### Finding the pressure that gives HfVCu2O4 (P4/mmm) a target lattice parameter c

Target: a lattice parameter c of 4.2009 Å for HfVCu2O4 (P4/mmm), within 0.0040 Å. The pressure is varied. Runs use PBEsol in VASP. Runs are available only at 0, 4, 8 and 16 GPa.

Run 1 at 0 GPa gives 4.2816 Å. So far the value is too high. The search moves to 8 GPa because pressure usually shortens the lattice parameters. Result: 4.2387 Å. A straight line through the two latest runs meets the target at about 15.0 GPa. At 16 GPa, the nearest setting, the run gives 4.2006 Å. This is within the tolerance. The search ends.